The minimum optical phonon frequency of Si2GeSn (P3m1) depends on the pressure, and PBE runs in CP2K 2026.2 are used to find where it reaches 54.6 cm⁻¹, within 0.4 cm⁻¹. Runs are available only at the following settings: 0, 1, 2 and 4 GPa.

The search starts at 0 GPa, where the result is 57.3 cm⁻¹.
With the first run at an end of the range and its value too high, only one direction is left to explore. The workflow continues with 2 GPa: 53.4 cm⁻¹.
The last two runs define a straight line that meets the target at about 1.4 GPa. The nearest possible setting, 1 GPa, yields 55.4 cm⁻¹.
Between 1 GPa and 2 GPa the result passes the target of 54.6 cm⁻¹, but both values stay outside the tolerance and no further setting is available. The best result is 55.4 cm⁻¹, at 1 GPa. A straight line through the two results reaches the target at about 1.4 GPa.

The following table records every run in the sequence in which it was carried out.

\begin{tabular}{lr}
\hline
pressure (GPa) & min. optical phonon at Γ (cm⁻¹) \\
\hline
0 & 57.3 \\
2 & 53.4 \\
1 & 55.4 \\
\hline
\end{tabular}